Matching a target minimum direct gap within a set of crystals of space group R-3

A search is made among 9 crystals of space group R-3 for a minimum direct gap of 2.33 eV, within 0.09 eV. One candidate at a time is calculated, with r2SCAN in the unnamed plane-wave code. Structures were relaxed beforehand with PBE, not with the method used here.

Known in advance for all candidates is the mean atomic mass, given in the following table.

| candidate | mean atomic mass (u) |
|---|---|
| Li2TaNbO6 | 38.4 |
| ZnSiO3 | 28.3 |
| Li2TaVO6 | 34.2 |
| Li2TaAsO6 | 36.6 |
| Li2TaPO6 | 32.2 |
| NaNbO3 | 32.8 |
| Li2TaSbO6 | 41.3 |
| KSbO3 | 41.8 |
| MgTiO3 | 24.0 |

The choice was guided by earlier results for crystals of space group R-3: where the mean atomic mass is higher, the minimum direct gap is mostly smaller.

1. For Li2TaVO6, taken first, the minimum direct gap is 1.80 eV.
2. To bring the result up, ZnSiO3 is calculated next, with a lower mean atomic mass of 28.3 u. It gives 4.52 eV.
3. The last two results, joined by a straight line, point to a mean atomic mass of about 33.1 u. Nearest among those left is NaNbO3 (32.8 u), which gives 4.52 eV.

Result of the search: no match. The mean atomic mass of the wanted crystal is bounded by the results so far and by the search rule to the range from 32.8 u to 34.2 u. The untried candidates include no crystal in this range. The closest value, 1.80 eV, was obtained for Li2TaVO6.